The aim is to find the strain along [100] under uniaxial stress at which ScInN2 (Pm) has a density of 6.45 g/cm³ within 0.01 g/cm³, using PBEsol calculations in VASP 6.6.1. Runs are available only at -3, -1.5, 0, +1.5 and +3 %.

A first calculation at 0 % yields 6.56 g/cm³. The result so far is too high. Since stretching a crystal usually lowers its density, the next run uses +1.5 %, which gives 6.50 g/cm³.

A straight line through the last two runs reaches the target at about +2.8 %. The nearest available setting, +3 %, gives 6.45 g/cm³. The result matches the target of 6.45 g/cm³ within the tolerance, so the search stops after three runs.